Finding the pressure that gives Na2ScBiSb (P4/nmm) a target lattice parameter c

The study seeks the pressure at which Na2ScBiSb (P4/nmm) has a lattice parameter c of 16.155 Å, within 0.040 Å. We run PBEsol in SIESTA 5.4.2 to find it. Runs are available at 0, 0.5, 1, 1.5 and 2 GPa and at no other setting.

We start at 0 GPa and obtain 16.789 Å. The value so far is too high. Since pressure usually shortens the lattice parameters, the search moves to 1 GPa, which gives 16.367 Å. Drawing a straight line through the last two results places the target near 1.50 GPa. We take 1.5 GPa, the nearest setting we can use, and obtain 16.176 Å. This falls inside the tolerance, and no further run is needed.